# Screening of crystals that contain barium by linear thermal expansion coefficient at 300 K

Target: linear thermal expansion coefficient at 300 K of 15.4 ×10⁻⁶/K, within 0.5 ×10⁻⁶/K, among 12 crystals that contain barium. Method PBEsol, program Quantum ESPRESSO 7.5, one candidate per run. Values of shear modulus for the candidates are known from earlier calculations and are given in the following table.

| candidate | structure | shear modulus (GPa) |
|---|---|---|
| BaSr2Al3Si3H3 | R3 | 42.2 |
| BaSr2Hg3 | P-3m1 | 16.5 |
| BaSb2O6 | P-31m | 41.2 |
| Ba3Al3SiGe2H3 | R3 | 40.3 |
| BaO | rock salt | 38.5 |
| Ba3Sr | Fm-3m | 6.2 |
| BaO2 | I4/mmm | 39.2 |
| Ba2TeSe | P4/mmm | 20.0 |
| BaRh2P2 | I4/mmm | 53.0 |
| BaSrMg4Sb4 | C2/m | 26.3 |
| BaSr | CsCl type | 6.1 |
| BaSi2 | CdI2 type | 39.3 |

Earlier results for crystals that contain barium show that those with a higher shear modulus mostly have a smaller linear thermal expansion coefficient at 300 K. This trend, which holds for crystals that contain barium, was used to guide the choice. The search begins with BaSr, which gives 22.6 ×10⁻⁶/K. Since the result is too high, BaSrMg4Sb4 follows, its shear modulus being higher at 26.3 GPa. It gives 13.8 ×10⁻⁶/K. From a straight line through the latest two points, a shear modulus of about 22.6 GPa is expected. Ba2TeSe (20.0 GPa) is calculated next: 15.6 ×10⁻⁶/K. The crystal sought is therefore this one. No further candidates were examined.